## Which shear strain between [100] and [001] gives Zr3Ta3Mo2Si4 (Amm2) the mean nearest-neighbour distance we want?

The task is to find the shear strain between [100] and [001] at which Zr3Ta3Mo2Si4 (Amm2) has a mean nearest-neighbour distance of 2.6267 Å, within 0.0009 Å. I use MACE-MPA-0 in MACE for the calculations. You can choose among 0, +1.2, +2.4 and +3.6 %, since these are the settings at which runs can be done.

I begin with 0 %, which yields 2.6332 Å.

My first run already used a setting at one end of the range, and its value came out too high. That leaves only settings on one side, so I try +1.2 % next. It gives 2.6271 Å. The result lies within the tolerance, so I am done after two runs.